We looked for the pressure at which the mean nearest-neighbour distance of NbAs (I4_1md) comes to 2.556 Å, allowing a tolerance of 0.002 Å. Each run used PET-OMAD-S in UPET 0.3.1. Bear in mind that we can only look at 0, 2.5, 5 and 10 GPa, since those are the settings for which runs can be done here.

The search begins at 0 GPa, which gives 2.604 Å. The value so far is too high. Since pressure usually brings the atoms closer together, the next setting to try is 5 GPa, which gives 2.579 Å. From the last two runs, a linear estimate places the target at about 9.6 GPa. At 10 GPa, the closest available setting, the result is 2.557 Å. That is close enough to the target of 2.556 Å, and the search ends.